Searching crystals of space group R3m that contain lead for a chosen elastic constant C33

The task: find, among 14 crystals of space group R3m that contain lead, a crystal whose elastic constant C33 is 63.8 GPa, within 4.0 GPa. Each candidate gets its own PET-OMat-S calculation in UPET. From earlier calculations, each candidate has the following mean nearest-neighbour distance:

```
candidate   mean nearest-neighbour distance (Å)
Ge2SnPb                                    2.72
Si7Ge2Pb                                   2.41
SiGePbC                                    2.13
ScPb3B3                                    2.07
Ge2Pb5C3                                   2.49
Si2Ge2PbC5                                 1.96
CdPb4Te4S                                  3.14
ZnPbSeS                                    2.51
Si8PbC                                     2.26
ZnPb3Se3S                                  2.60
CdPbTe2                                    2.95
Si9Pb                                      2.39
PbSnS3                                     2.64
Si6SnPb                                    2.46
```

For crystals of space group R3m that contain lead, earlier results link a larger mean nearest-neighbour distance to a lower elastic constant C33 in most cases. We let this steer the search.

Our first choice, ZnPbSeS, yields 72.3 GPa. That is too high, so we turn to a crystal with a larger mean nearest-neighbour distance: PbSnS3, with 2.64 Å. It gives 5.3 GPa. The result falls short, so we pick ZnPb3Se3S, whose mean nearest-neighbour distance is smaller at 2.60 Å. We obtain 55.0 GPa. After three runs, we stop the search. The rule and the results point to a mean nearest-neighbour distance between 2.51 Å and 2.60 Å, and no candidate we have not yet tried lies in that window. ZnPbSeS comes closest, with 72.3 GPa.